This section searches 13 crystals of space group P6_3/mmc that contain oxygen for a band gap of 3.07 eV, with a tolerance of 0.20 eV. Each candidate is calculated in turn with G0W0@PBE using VASP 6.6.1. Structural relaxation preceded these calculations and was performed with PBE. The mean atomic mass of each candidate is already known and is listed below.

<table>
<tr><th>candidate</th><th>mean atomic mass (u)</th></tr>
<tr><td>LiNbO2</td><td>33</td></tr>
<tr><td>GaCuO2</td><td>41</td></tr>
<tr><td>CuScO2</td><td>35</td></tr>
<tr><td>SiO2</td><td>20</td></tr>
<tr><td>NaNbO2</td><td>37</td></tr>
<tr><td>MgO</td><td>20</td></tr>
<tr><td>InCuO2</td><td>53</td></tr>
<tr><td>InAgO2</td><td>64</td></tr>
<tr><td>LiO</td><td>11</td></tr>
<tr><td>GaAgO2</td><td>52</td></tr>
<tr><td>AlInO3</td><td>38</td></tr>
<tr><td>AlAuO2</td><td>64</td></tr>
<tr><td>AlCuO2</td><td>31</td></tr>
</table>

For crystals of space group P6_3/mmc that contain oxygen, earlier results indicate that the mean atomic mass and the band gap mostly move in opposite directions: a higher mean atomic mass tends to accompany a smaller value of band gap. The choice of candidates follows this.

The first candidate is LiO, with a band gap of 5.05 eV.

To bring the value down, the next candidate is AlCuO2, with a higher mean atomic mass of 31 u. Its result is 3.02 eV.

With this result the search for a crystal matching 3.07 eV is complete.